### Finding the biaxial strain in the (0001) plane at which Ti2PBr (P-6m2) reaches a target volume per atom

Target: a volume per atom of 16.44 Å³ ± 0.02 Å³ for Ti2PBr (P-6m2). Runs with PET-OMAD-S in UPET vary the biaxial strain in the (0001) plane until the target is met. Runs are possible only at -1, 0, +1 and +2 %.

Starting at +2 %, the calculation returns 16.60 Å³.

Because stretching a crystal usually gives it more volume, a value that is too high calls for a step toward 0 %. That run yields 16.28 Å³.

The last two runs, joined by a straight line, point to about +1.0 %. The next run, at +1 %, the nearest available setting, gives 16.44 Å³.

This meets the target of 16.44 Å³ within the tolerance, and the search stops.